Targeting a given band gap within crystals that contain aluminium

The question is which of 9 crystals that contain aluminium has a band gap of 0.952 eV, within 0.050 eV. The band gap is calculated with evGW0@PBEsol in VASP, one candidate at a time. The calculations rest on structures relaxed earlier with PBEsol. The table gives the known mean atomic mass of every candidate.

```
candidate      structure  mean atomic mass (u)
Al3Ga3Sb2As3P         Cm                 65.78
Al3InP4             Amm2                 39.96
Li3AlGa2O6         P-31m                 23.60
AlGa2Ag3O6          C2/m                 48.84
GaAlP2              P3m1                 39.66
AlGaSbAs             R3m                 73.35
AlGa2Au3O6          C2/m                 71.11
Al3Ga3SbAs3P2         Cm                 58.22
AlGaAsP              R3m                 50.65
```

Among crystals that contain aluminium, a higher mean atomic mass mostly goes with a smaller band gap, according to earlier results. The search uses this trend to pick the next candidate.

For Al3Ga3Sb2As3P, the first candidate, the result is 1.349 eV. This is too high, so a crystal with a higher mean atomic mass is next: AlGa2Au3O6, with 71.11 u. It gives 1.195 eV. Since the result exceeds the target, the next choice is AlGaSbAs, whose mean atomic mass of 73.35 u is higher. It yields 0.925 eV. This is the crystal sought, and the search ends.